This entry tracks a search for the pressure that brings the lattice parameter a of Sc2TaNbN4 (P3m1) to 3.022 Å, within 0.002 Å, using PET-MAD-S 1.6 calculations in UPET 0.3.1. Bear in mind that we can only look at 0, 2.5, 5, 7.5 and 10 GPa, since those are the settings for which runs can be done here.

The search begins at 5 GPa, which gives 3.042 Å. The value so far is too high. Since pressure usually shortens the lattice parameters, the next setting to try is 10 GPa, which gives 3.023 Å. That is close enough to the target of 3.022 Å, and the search ends.